This search uses PBE in VASP 6.6.1 to find out at which share of Hg replaced by Cd the density of HgSe (zinc blende) comes to 6.938 g/cm³, within 0.100 g/cm³. For this, the options are 0, 25, 50, 75 and 100 %, with nothing outside that list.

At 75 %, the first result is 5.895 g/cm³. This is too low, and the right direction is not yet known. At 25 %, the second run gives 6.991 g/cm³. This is close enough to 6.938 g/cm³, and the search ends. Interpolated between the runs, the precise target of 6.938 g/cm³ corresponds to about 27.4 %.